At what pressure is the maximum atomic spin moment of MnGaNiPt (F-43m) equal to 3.826 μB, within 0.004 μB? r2SCAN calculations in VASP 6.6.1 give the answer. Atomic positions and cells were first relaxed with PBEsol. Calculations can be done at 0, 4, 8 and 12 GPa and at no other setting.

The search starts at 12 GPa, with a result of 3.770 μB. Starting at the extreme setting left a value that is too low. Every remaining setting lies on one side. The next run uses 4 GPa and gives 3.826 μB. That result is close enough to 3.826 μB. The search stops after two runs.